Goal: find the thickness of a film with (010) faces at which the work function of TiWSi4 (Amm2) is 4.73 eV, give or take 0.01 eV. The calculations are done with PBEsol in VASP 6.6.1. Only a fixed set of settings is available for runs, namely 5, 6.7, 8.4 and 10 Å.

At 8.4 Å, the first calculation gives 4.67 eV. The value is too low, but one run does not show the direction. We try 10 Å next and get 4.64 eV. The last step went the wrong way, so the next run is on the other side, at 5 Å. It gives 4.73 eV. The target of 4.73 eV is met within the tolerance, and the search ends here.